## Finding the biaxial strain in the (001) plane that gives AuCl3 (P2_1/c) a set median optical transition energy

The biaxial strain in the (001) plane is sought at which the median optical transition energy of AuCl3 (P2_1/c) comes to 7.80 eV (tolerance 0.01 eV). Method: r2SCAN+D3(BJ) (shifted to the revPBE0 gap) in VASP. The calculations can be run at 0, +0.75, +1.5 and +2.25 % and at no other setting.

First, at +0.75 %, the result is 7.88 eV. Too high, and one run shows no direction, so a second run follows at +1.5 %: 7.95 eV. The last two runs, joined by a straight line, point to about -0.11 %. At 0 %, the closest available, the result is 7.80 eV. This lies within the tolerance. Done after three runs.